The aim is to find the biaxial strain in the (111) plane at which the volume per atom of BeSe (zinc blende) reaches 16.698 Å³, within 0.050 Å³, using PBEsol calculations in Quantum ESPRESSO 7.5. We can run the calculations at -3, -2, -1 and 0 %, and at no other settings.

The first run, at 0 %, gives 16.866 Å³.

At present the value is too high. Physics tells us that stretching a crystal usually gives it more volume, so −1 % comes next. Its result is 16.600 Å³. Neither −1 % nor 0 % is close enough, although these neighbouring settings give results on either side of 16.698 Å³. Of the two, −1 % is closer, at 16.600 Å³. A linear estimate between them reaches the target at roughly −0.6 %.